Finding the right biaxial strain in the (001) plane for a chosen band gap in KLaZrTiO6 (I-4)

At which biaxial strain in the (001) plane does the band gap of KLaZrTiO6 (I-4) reach 3.09 eV, within 0.02 eV? Calculations with r2SCAN in VASP can answer this. Runs were possible at a fixed set of settings only. These were -1.5, 0, +1.5 and +3 %.

The search begins at +1.5 %, with a result of 2.95 eV. This falls short of the target. A single run cannot show the trend, so we test -1.5 %. It gives 3.22 eV.

A straight line through the last two runs hits the target at about -0.1 %. The nearest available setting is 0 %. It gives 3.08 eV. That is within the tolerance, and the search ends.

Below is a list of every run, from first to last.

| strain (%) | band gap (eV) |
|---|---|
| 1.5 | 2.95 |
| -1.5 | 3.22 |
| 0 | 3.08 |